Which pressure gives Re (hcp) the wanted change in volume per atom

The question here is which pressure brings the change in volume per atom of Re (hcp) to -1.20 %, within 0.09 %. I ran PBEsol in VASP 6.6.1 to find it. The available runs cover 2, 4, 6 and 8 GPa and nothing in between.

Starting at 8 GPa, I obtain -1.89 %. My first run used a setting at one end of the available range, and the value came out too low. That left only the settings on one side. I ran 6 GPa next, and it gave -1.44 %. By a linear estimate from the last two runs, the target lies near 4.9 GPa. I run the closest available setting, 4 GPa, and get -0.97 %. No available setting hits the target of -1.20 % within the tolerance. It lies between the results of 4 GPa and 6 GPa, which are next to each other. Of these two, 4 GPa comes closest, giving -0.97 %. By a straight line between them, the target would be reached at about 5.0 GPa.